This search looks for the share of In replaced by Al that brings the lattice parameter c of In2AsP (Pmn2_1) to 6.08 Å within 0.02 Å. All runs use PET-OMat-S in UPET. For now, the runs are limited to the settings 0, 25, 50, 75 and 100 %.

Starting at 50 %, the calculation gives 5.84 Å. As the value is below the target and the direction is not yet known, a run at 25 % follows. The result is 5.94 Å. The last change moved toward the target without reaching it, and 0 %, further on, gives 6.07 Å. That is close enough to 6.08 Å, and the search stops after three runs.